We seek the biaxial strain in the (001) plane at which SnO2 (rutile) has a density of 6.7 g/cm³, to within 0.1 g/cm³. The answer comes from revPBE+D3(BJ) calculations run in SIESTA 5.4.2. Calculations are available only at -1.5, 0, +1.5 and +3 %.

The initial run is made at +3 % and gives 6.3 g/cm³. Because stretching a crystal usually lowers its density, the search can respond to a value that is too low in a definite way. It continues with 0 %. That run gives 6.5 g/cm³. The last change brought the value closer without reaching the target. A further step to -1.5 % gives 6.7 g/cm³. This lies within the tolerance of the target, and the search ends.